**Exercise: adjusting the biaxial strain in the (001) plane to set the mean nearest-neighbour distance of HfTi7Si7Ge (Pm)**

Using VASP 6.6.1 with r2SCAN, we search for the biaxial strain in the (001) plane at which the mean nearest-neighbour distance of HfTi7Si7Ge (Pm) equals 2.5252 Å within 0.0020 Å. Calculations can only be run at the following settings: 0, +1.5, +3 and +4.5 %.

The first run, at 0 %, gives 2.4981 Å.

At this stage the value is too low. We know that stretching a crystal usually moves its atoms apart, so we move to +3 % and obtain 2.5211 Å.

That moved the value the right way, though not far enough. Going further, to +4.5 %, gives 2.5308 Å.

No available setting meets the target. The results for the neighbouring settings +3 % and +4.5 % bracket 2.5252 Å, yet both lie outside the tolerance. The best we can do is +3 %, which gives 2.5211 Å, and linear interpolation puts the target at roughly +3.6 %.